# Finding the isotropic strain that gives MgI2 (CdI2 type) the wanted width of the top valence band

The goal is a width of the top valence band of 1.42 eV for MgI2 (CdI2 type), within 0.02 eV. We change the isotropic strain and calculate the width of the top valence band with PBE+D3(BJ), using the unnamed plane-wave code. Only the settings -3, -2.5, -2, -1.5, -1, -0.5, 0, +0.5, +1, +1.5 and +3 % can be used for the runs.

The search starts at -0.5 %, with a result of 1.36 eV. The result is below the target. To find the direction, we run at +3 %. This gives 1.02 eV. A straight line through the last two points crosses the target near -1.12 %. The closest setting we can run is -1 %. It gives 1.41 eV. That meets the target of 1.42 eV. No more runs are needed.